**A wanted density of states near the Fermi level sought among crystals of the Cu3Au type**

Calculations with LDA in SIESTA 5.4.2 are made for one candidate at a time, to find which of 15 crystals of the Cu3Au type has a density of states near the Fermi level of 1.603 states/eV per atom within 0.050 states/eV per atom.

The table below lists the mean nearest-neighbour distance of the candidates as known from earlier calculations.

| candidate | mean nearest-neighbour distance (Å) |
|---|---|
| CuMo3 | 2.71 |
| InCd3 | 3.09 |
| Zn3Sb | 2.88 |
| MgAu3 | 2.87 |
| Ti3In | 2.88 |
| Mn3Ge | 2.52 |
| Ni3Pd | 2.50 |
| AgW3 | 2.79 |
| PdPt3 | 2.74 |
| GaAu3 | 2.86 |
| TaFe3 | 2.54 |
| Mg3P | 2.96 |
| LiAl3 | 2.81 |
| InPt3 | 2.81 |
| RhRu3 | 2.65 |

Earlier results for crystals of the Cu3Au type indicate that a larger mean nearest-neighbour distance mostly comes with a lower density of states near the Fermi level, and the candidates are chosen with this in mind.

As the first candidate, MgAu3 is calculated, and its density of states near the Fermi level comes out as 0.298 states/eV per atom. The value lies below the target. The next candidate, Ni3Pd, has a smaller mean nearest-neighbour distance (2.50 Å) and yields 1.625 states/eV per atom. The target value of 1.603 states/eV per atom is reached with this crystal, after two runs in total.